To find which of 13 crystals of space group I4mm has an elastic constant C11 of 491 GPa within 20 GPa, candidates are calculated one at a time with PET-OMat-S in UPET.

The candidates and their mean nearest-neighbour distance, as found in earlier calculations, are as follows.

```
candidate   mean nearest-neighbour distance (Å)
Co3NiRu                                   2.441
WMoN2                                     2.087
BaFe2AsP                                  2.462
WMo3Si4Ge4                                2.641
Ti7C3N4                                   2.125
Al6CoCuMo                                 2.484
TiCoRuSi6                                 2.417
ZrVHg                                     2.919
InSnBi                                    3.348
ZrHfIn6                                   3.112
CoNiIrSi6                                 2.350
TiTaVC3                                   2.104
Ti2VC2N                                   2.106
```

For crystals of space group I4mm, earlier results suggest that the elastic constant C11 is mostly lower where the mean nearest-neighbour distance is larger. The choice of candidates follows this trend. The calculation for InSnBi, the first candidate, gives 46 GPa. Since the value is too low, the search turns to a smaller mean nearest-neighbour distance, choosing CoNiIrSi6 (2.350 Å). It gives 218 GPa. The result is below the target. The next candidate, WMoN2, has a smaller mean nearest-neighbour distance of 2.087 Å and gives 527 GPa. By a linear estimate from the last two results, the target lies near a mean nearest-neighbour distance of 2.118 Å. The closest remaining candidate is Ti7C3N4 (2.125 Å), which gives 477 GPa. Since the value is within the tolerance, this crystal is the answer, and no further crystals need to be checked.